### Finding the pressure that gives Te (Pm-3m) a prescribed density

At what pressure does the density of Te (Pm-3m) come to 6.917 g/cm³? A result within 0.030 g/cm³ is accepted, and each run is made with MACE-MPA-0 in MACE. Calculations can be carried out at the following settings only: 0, 1.5, 3 and 4.5 GPa.

At 4.5 GPa, the calculation yields 7.112 g/cm³. It is known that pressure raises the density. With the current value too high, the setting is therefore moved to 1.5 GPa, and 6.723 g/cm³ is obtained. A straight line through the last two runs reaches the target at about 3.0 GPa. The nearest available setting is 3 GPa, which gives 6.929 g/cm³. This is within the tolerance, and the search is ended.